Here it is shown how one of 13 crystals that contain nitrogen can be found with a maximum zone-centre phonon frequency without LO shift within 10 cm⁻¹ of 1054 cm⁻¹. Each calculation is made with MACE-MPA-0 in MACE and covers a single candidate. The table below gives the mean nearest-neighbour distance for each candidate, as obtained in earlier calculations.

```
candidate   structure  mean nearest-neighbour distance (Å)
LaYN2          P4/mmm                               2.5582
La2ZrS2N2       P-6m2                               2.5131
Hf3Cr2N5         R-3m                               2.1541
Sr4N2O         I4/mmm                               2.3807
Sc3GaN          Pm-3m                               2.3718
MoN           WC type                               2.1719
Sc5InN6         P-6m2                               2.1582
Mg4VN4          P-43m                               2.0465
Sc2AlN3         P-3m1                               2.1728
Al4B4As3N5       P3m1                               1.8091
Nb4VN5         I4/mmm                               2.1395
RuMo3N4         P-6m2                               2.1466
Zn3N2          I4/mmm                               2.0029
```

In earlier results for crystals that contain nitrogen, crystals with a larger mean nearest-neighbour distance mostly showed a lower maximum zone-centre phonon frequency without LO shift. Candidates are therefore picked with this trend in mind.

A value of 431 cm⁻¹ is obtained for Sc3GaN, the first candidate.

The value is too low. The next candidate is therefore Al4B4As3N5, whose mean nearest-neighbour distance of 1.8091 Å is smaller, and 1058 cm⁻¹ is found for it.

The crystal that was sought has thus been found.